### Selecting among crystals of space group Pm-3m by Debye temperature

To find which of 13 crystals of space group Pm-3m reaches a Debye temperature of 219.8 K within 10.0 K, the candidates are calculated one after another with SIESTA at the PBEsol level.

The volume per atom of each candidate is known from earlier calculations and is listed in the following table.

| candidate | volume per atom (Å³) |
|---|---|
| Hf3TaC4 | 11.8 |
| Mg3ZnSe4 | 20.2 |
| Pt4Se3S | 17.4 |
| CaSn3Se4 | 26.8 |
| La3InC | 28.0 |
| Ca3CO | 17.9 |
| CsNa3Cl4 | 29.6 |
| ZnPb3S4 | 24.0 |
| Ca3PbF8 | 14.3 |
| Ti3TaC4 | 10.2 |
| La3AlC | 27.5 |
| Ca3SiO | 20.3 |
| Na3IO | 20.5 |

Earlier results for crystals of space group Pm-3m show that those with a larger volume per atom mostly have a lower Debye temperature, and this trend guided the choice of candidates.

Beginning with Ti3TaC4, one obtains a Debye temperature of 805.8 K. As the result exceeds the target, the search turns to a crystal with a larger volume per atom, namely CsNa3Cl4 (29.6 Å³), and obtains 217.7 K. As this result meets the target within the tolerance, this crystal is the one being looked for, and the search was complete after two runs.